### Search over pressure for the minimum direct gap of Ca2OF2 (Cmmm)

The question is which pressure brings the minimum direct gap of Ca2OF2 (Cmmm) to 3.334 eV, within 0.007 eV. It is answered with PBE+D3 in CP2K. The data set covers 0, 1.5, 3 and 4.5 GPa and no other settings.

The first run, at 0 GPa, gives 3.288 eV. The first result, from an end setting, was too low. Settings on one side are all that is left. We try 1.5 GPa next. The result is 3.337 eV. The result is within the tolerance, so no further run is needed. The runs can be interpolated. This puts exactly 3.334 eV at about 1.41 GPa.